A crystal with a band gap of 2.342 eV, to within 0.200 eV, is to be found among 9 crystals of space group P-1. Each candidate is calculated in turn with PBEsol in GPAW 26.7.0. Relaxation of the crystal structures had been carried out with PBE in advance.

The mean atomic mass of each candidate is already known and is listed below.

\begin{tabular}{lr}
\hline
candidate & mean atomic mass (u) \\
\hline
TaNbRe2Si8 & 72.6 \\
ScAl2Ga2N5 & 30.8 \\
MgWH2O5 & 32.2 \\
MgMoH2O5 & 22.5 \\
Pb2B2O5 & 57.3 \\
Cd2B2O5 & 36.3 \\
TaNb2VO8 & 45.5 \\
HfSiGe2O8 & 40.0 \\
TiTlAsSe5 & 90.3 \\
\hline
\end{tabular}

A trend known from earlier results for crystals of space group P-1 was used: a higher mean atomic mass mostly goes with a smaller band gap.

1. The search begins with HfSiGe2O8, which gives 2.052 eV.
2. Since the value is too low, a candidate with a lower mean atomic mass is chosen. Cd2B2O5 (36.3 u) gives 2.341 eV.

The target 2.342 eV is thereby met, so this crystal was taken as the one looked for.